**Pressure as a control on the lattice parameter b of TiNiGe (Pnma)**

The task is to find the pressure at which TiNiGe (Pnma) has a lattice parameter b of 3.689 Å, to within 0.003 Å. The calculations use PBEsol in VASP. The calculations can be set up for the following settings and no others: 0, 3, 6 and 9 GPa.

At 0 GPa, the first calculation yields 3.710 Å. It is known that pressure usually shortens the lattice parameters. The value so far is too high, so the next run uses 6 GPa, with a result of 3.670 Å. From the last two runs, a linear estimate gives roughly 3.1 GPa. The nearest setting is 3 GPa, with a result of 3.689 Å. This meets the target of 3.689 Å within the tolerance, and the search stops.